At what strain along [001] under uniaxial stress does the volume per atom of GaCuSe2 (P4/mmm) come to 17.64 Å³ (within 0.03 Å³)? To find out, we ran PBEsol calculations in VASP 6.6.1. The available settings are -3, -1.5, 0, +1.5 and +3 %, and no others can be run.

We start at +3 % and get 18.10 Å³. We know that stretching a crystal usually gives it more volume. With the current value too high, that points toward +1.5 %, which comes out at 17.96 Å³. A linear estimate based on the last two runs lands at about -1.9 %. The run at the nearest setting, -1.5 %, gives 17.66 Å³. This falls inside the tolerance, so the search is finished.